# Finding the strain along [001] under uniaxial stress that gives Fe4Co2NiPt (Cmmm) the wanted net spin moment per atom

This search looks for the strain along [001] under uniaxial stress that gives Fe4Co2NiPt (Cmmm) a net spin moment per atom of 1.91 μB, within 0.01 μB. All runs use PBEsol in VASP 6.6.1. The available settings are -3, -1.5, 0, +1.5 and +3 %, and no others can be run.

The first run, at 0 %, gives 1.80 μB. That falls short of the target. To see which way to go we need a second run, at -3 %, and it gives 1.78 μB. The last step went the wrong way, so the next run is on the other side, at +1.5 %. It gives 1.89 μB. Drawing a straight line through the last two results puts the target near +2.3 %. We run the closest setting, +3 %, and get 1.91 μB. That lands within the tolerance, so we are done after four runs.